### Finding a wanted volume per atom among crystals that contain bismuth

I have 14 crystals that contain bismuth to choose from and want one with a volume per atom of 11.83 Å³, within 0.30 Å³. The volume per atom is calculated with CHGNet 0.3.0 in the chgnet package, candidate by candidate. The following list shows the mean atomic mass of all candidates, which is available before the search begins.

| candidate | mean atomic mass (u) |
|---|---|
| ScPb2BiO6 (P4/mmm) | 76.43 |
| La2FeBiO6 (R-3) | 63.86 |
| Bi2SeO2 (I4/mmm) | 105.79 |
| BiFeO3 (R3m) | 62.56 |
| LaFe2BiO6 (R3) | 55.56 |
| CaBi2O4 (spinel) | 74.58 |
| AlBiO3 (R3m) | 56.79 |
| Ba2TaBiO6 (R-3) | 76.06 |
| ScFeBi2O6 (R3) | 61.48 |
| MgNiBi (half-Heusler) | 97.33 |
| ScTiAlBiO6 (R3) | 42.48 |
| ScMn2BiO6 (R3) | 45.98 |
| Sc2TiBiO6 (R3) | 44.28 |
| BaNaTiBiO6 (F-43m) | 51.32 |

For crystals that contain bismuth, earlier results suggest that the volume per atom is mostly larger where the mean atomic mass is higher. I let this guide the search.

I start with La2FeBiO6, whose volume per atom comes out as 14.81 Å³.

Since the value is too high, I choose a crystal with a lower mean atomic mass, namely ScTiAlBiO6 at 42.48 u. Its result is 11.78 Å³.

This candidate is the one I wanted, found after two runs.